Objective: the biaxial strain in the (0001) plane at which Li2TaNbO6 (R3) has a mean nearest-neighbour distance of 1.9436 Å, to within 0.0020 Å. Method: SevenNet-l3i5 as implemented in SevenNet. Calculations are available only at the following settings: -2, -1, 0, +1 and +2 %.

The search starts at 0 %, giving 1.9506 Å. The result so far is too high. Given that stretching a crystal usually moves its atoms apart, −2 % is chosen next and yields 1.9361 Å.

A straight line through the last two runs reaches the target at about −1.0 %. The nearest available setting, −1 %, gives 1.9431 Å. With this result inside the tolerance, the search concludes after three runs.